Determination of the biaxial strain in the (001) plane at which Ga2InAs3 (I-4m2) attains a specified maximum zone-centre phonon frequency without LO shift

This record addresses the following question: at which biaxial strain in the (001) plane does the maximum zone-centre phonon frequency without LO shift of Ga2InAs3 (I-4m2) reach 242.6 cm⁻¹, within 0.6 cm⁻¹? The answer is determined by calculations with PBEsol in VASP. The search is restricted to the computed settings, namely -1.2, 0, +1.2 and +2.4 %.

At 0 %, the initial calculation yields 250.1 cm⁻¹. This is above the target. Since one run does not show which direction to take, a second run is made at +1.2 %, giving 245.0 cm⁻¹. The change was in the correct direction but too small, so the search continues to +2.4 %, which gives 242.7 cm⁻¹. The search therefore ends, having required three runs in total.